**Matching a wanted formation energy across crystals that contain tungsten**

Which of 11 crystals that contain tungsten has a formation energy of −0.154 eV/atom, within 0.030 eV/atom? We calculate the formation energy for one candidate at a time, with MACE-MPA-0 in MACE 0.3.16.

We already know the mean nearest-neighbour distance of every candidate from earlier calculations. Here they are.

```
candidate   structure  mean nearest-neighbour distance (Å)
AlWAs2           P3m1                                2.602
VW2Mo3C6         P3m1                                2.168
Ti2CuW2            Cm                                2.660
HfWSiC            R3m                                2.283
TaNbW3           I4mm                                2.772
YTaW2Mo2         Imm2                                2.829
Ta2NbCo12W     I4/mmm                                2.553
TaW2Si4Ge2         Cm                                2.636
WSiSn            Cmcm                                2.687
Ta2WSi6          C222                                2.561
TaRuWMo         F-43m                                2.743
```

For crystals that contain tungsten, earlier results link the two properties: when the mean nearest-neighbour distance is larger, the formation energy is mostly higher. We choose candidates with this in mind.

We start with WSiSn. The result is 0.274 eV/atom. Above the target. Next comes HfWSiC, with a smaller mean nearest-neighbour distance of 2.283 Å. It gives −0.352 eV/atom. The result lies below the target. The next candidate needs a larger mean nearest-neighbour distance. We take Ta2NbCo12W (2.553 Å) and get −0.173 eV/atom. This is within the tolerance of the target, and the search stops after three runs.